# A target density of states near the Fermi level among crystals that contain cerium

Among 12 crystals that contain cerium, we look for one with a density of states near the Fermi level of 2.608 states/eV per atom ± 0.060 states/eV per atom. Candidates are calculated one by one with LDA in GPAW. Structures had been relaxed with PBEsol before these calculations. Each candidate's mean atomic mass, known in advance, is given below.

| candidate | mean atomic mass (u) |
|---|---|
| Rb3CeF6 (Fm-3m) | 51.05 |
| CeCu2Si2 (I4/mmm) | 64.68 |
| CeAu2Si2 (I4/mmm) | 118.05 |
| CeNi2Si2 (I4/mmm) | 62.74 |
| CeAl2Ni (Cmcm) | 63.19 |
| CeCoRu (Imma) | 100.04 |
| CeGa2Co2 (I4/mmm) | 79.49 |
| CeTl3F6 (Fm-3m) | 86.72 |
| CeIr3B (Pm-3m) | 145.52 |
| CeZr (R-3m) | 115.67 |
| CeCoSi (P4/nmm) | 75.71 |
| CeCdPd (P-62m) | 119.65 |

The choice uses a trend from earlier results for crystals that contain cerium: where the mean atomic mass is higher, the density of states near the Fermi level is mostly higher.

CeZr is calculated first and gives 2.447 states/eV per atom.

To raise the result, the next crystal has a higher mean atomic mass: CeCdPd, 119.65 u, giving 2.620 states/eV per atom.

This matches the target of 2.608 states/eV per atom, so this crystal is the one sought. The search ends after two runs.